The uniaxial stress of CuAgAu2Sn2 (Immm) was to be brought to −0.81 GPa, within 0.06 GPa, by choice of the strain along [001] under uniaxial stress. The runs used PBE in GPAW 26.7.0. Runs were possible only at the following settings: -1.5, -0.75, +0.75 and +1.5 %.

The search began at +1.5 %, which gave 0.48 GPa.

The next setting, +0.75 %, was chosen on the side indicated by the fact that more stretching needs more tensile stress, as the value so far was too high. It gave 0.29 GPa.

The right way, but not far enough: a run at −1.5 %, further along, gave −0.79 GPa.

The result fell within the tolerance, and no further runs were needed.